The transverse speed of sound of crystals of space group P-3m1 and a search for a set value

Among 13 crystals of space group P-3m1, we search for a transverse speed of sound of 3.997 km/s, with a tolerance of 0.100 km/s. The transverse speed of sound is calculated for one candidate after another, with r2SCAN in the unnamed code.

The table below lists the mean nearest-neighbour distance of each candidate. These values come from earlier calculations.

```json
[
  {"candidate": "Mg3Sb2", "mean nearest-neighbour distance (Å)": 2.88},
  {"candidate": "MgCdSe2", "mean nearest-neighbour distance (Å)": 2.79},
  {"candidate": "Mg3P2", "mean nearest-neighbour distance (Å)": 2.58},
  {"candidate": "Sr3Ti2RuO9", "mean nearest-neighbour distance (Å)": 2.11},
  {"candidate": "Nb4Ru2CN", "mean nearest-neighbour distance (Å)": 2.32},
  {"candidate": "Nb4Al2CN", "mean nearest-neighbour distance (Å)": 2.35},
  {"candidate": "Mg3As2", "mean nearest-neighbour distance (Å)": 2.66},
  {"candidate": "CuAgSn2", "mean nearest-neighbour distance (Å)": 2.69},
  {"candidate": "Sr3Zr2RuO9", "mean nearest-neighbour distance (Å)": 2.18},
  {"candidate": "Mg3Bi2", "mean nearest-neighbour distance (Å)": 2.96},
  {"candidate": "InAg2Au", "mean nearest-neighbour distance (Å)": 2.89},
  {"candidate": "Sn3SeS2", "mean nearest-neighbour distance (Å)": 2.93},
  {"candidate": "Zr2HfN3", "mean nearest-neighbour distance (Å)": 2.27}
]
```

The choice was guided by earlier results for crystals of space group P-3m1. In that group, those with a larger mean nearest-neighbour distance mostly have a lower transverse speed of sound.

We start with Sn3SeS2. The result is 2.427 km/s.

The value is too low, so the next crystal needs a smaller mean nearest-neighbour distance. We try Mg3P2 (2.58 Å) and get 3.629 km/s.

This is too low. So we pick a crystal with a smaller mean nearest-neighbour distance: Nb4Al2CN, with 2.35 Å. It gives 4.238 km/s.

At this point no candidate is left to try in the expected range. The search rule and the earlier results put the mean nearest-neighbour distance of the wanted crystal between 2.35 Å and 2.58 Å. The closest we found was Nb4Al2CN, at 4.238 km/s. The search ends without a crystal that fits.